Which of 12 crystals that contain silicon has a mean nearest-neighbour distance of 2.58 Å, within 0.03 Å? The mean nearest-neighbour distance is calculated for one candidate at a time. The calculations use r2SCAN in VASP.

The table below shows the known mean atomic mass of each candidate.

| candidate | mean atomic mass (u) |
|---|---|
| PdWSi (Cm) | 106.12 |
| NbW2MoSi8 (P2/m) | 65.10 |
| Zr3Si2O10 (C2/m) | 32.66 |
| ZrTiMo2Si4 (Pm) | 55.42 |
| Hf2SiSnO8 (Pm) | 52.65 |
| InSiPb (P6_3/mmc) | 116.70 |
| TaWSi4 (Cmme) | 79.52 |
| SiGe (R3m) | 50.36 |
| ZrHfMo2Si4 (Pmm2) | 71.74 |
| CoPdSi2 (P2_1) | 55.38 |
| Ti3SiGe4 (P3m1) | 57.78 |
| Sc2SiGeO7 (Cm) | 27.51 |

Earlier results for crystals that contain silicon show a trend. Those with a higher mean atomic mass mostly have a larger mean nearest-neighbour distance. This guides the choice. The first calculation is for Ti3SiGe4. It gives a mean nearest-neighbour distance of 2.47 Å. The value falls short. So the search moves to a higher mean atomic mass. Next is ZrHfMo2Si4, with 71.74 u. It yields 2.56 Å. The search ends here. This crystal is the one sought.